# Selecting one of the crystals of space group R-3m by its volume per atom

Our task is to find, among 12 crystals of space group R-3m, a crystal whose volume per atom equals 14.6 Å³ within 0.8 Å³. Calculations with r2SCAN+rVV10 in the unnamed plane-wave code are carried out for one candidate at a time.

The known values of the mean atomic mass for the candidates are given in the following table.

| candidate | mean atomic mass (u) |
|---|---|
| AgAu3O2 | 122 |
| Y2GeI2 | 101 |
| CdI2 | 122 |
| SnPbSe2 | 121 |
| Cd2TeSe | 108 |
| Pb2SeS | 131 |
| GeSb2S4 | 63 |
| Li2Pd3SO8 | 35 |
| NiPdSi4 | 46 |
| LaY4N5 | 56 |
| Li2Pd3TeO8 | 42 |
| Li2Pd3SeO8 | 39 |

Since earlier results for crystals of space group R-3m show that a higher mean atomic mass mostly accompanies a larger volume per atom, we let the mean atomic mass guide the choice.

The search starts at Y2GeI2, whose calculated volume per atom is 32.5 Å³. As the result is too high, we proceed to Li2Pd3SO8, whose mean atomic mass of 35 u is lower. The calculation gives 10.8 Å³. From a linear estimate based on the last two results, the target should lie at a mean atomic mass of about 47 u. The nearest candidate left is NiPdSi4 (46 u), which gives 14.4 Å³. The value is within the tolerance of the target, and this crystal is the one sought.